Among 12 crystals that contain silver, we look for one with a Drude plasma energy within 0.100 eV of 7.382 eV. Calculations with PBEsol in GPAW are run for one candidate at a time. From earlier calculations we know the Fermi velocity of each candidate. These values are collected below.

| candidate | structure | mean Fermi velocity (×10⁵ m/s) |
|---|---|---|
| TiAlCuAg | P4mm | 3.736 |
| ScInAg2 | Heusler | 6.216 |
| AlCu2Ag | P-3m1 | 8.029 |
| AgW3 | Cu3Au type | 6.298 |
| Al2CuAg | P3m1 | 8.630 |
| InAg3 | P-3m1 | 10.654 |
| InAgAuPd | P3m1 | 8.636 |
| Hf2Ag | I4/mmm | 4.620 |
| Ag3Sn | P-3m1 | 11.091 |
| Li2InAg | F-43m | 10.445 |
| GaAg3 | P-3m1 | 10.445 |
| AgMo3 | Cu3Au type | 6.266 |

The choice is guided by earlier results for crystals that contain silver, in which a higher Fermi velocity mostly comes with a higher Drude plasma energy.

The search starts with Al2CuAg, which gives 6.818 eV. Too low. A higher Fermi velocity should help, so the next candidate is Li2InAg, with a Fermi velocity of 10.445 ×10⁵ m/s. It gives 7.443 eV. This crystal meets the target of 7.382 eV within the tolerance, so it is the one we wanted.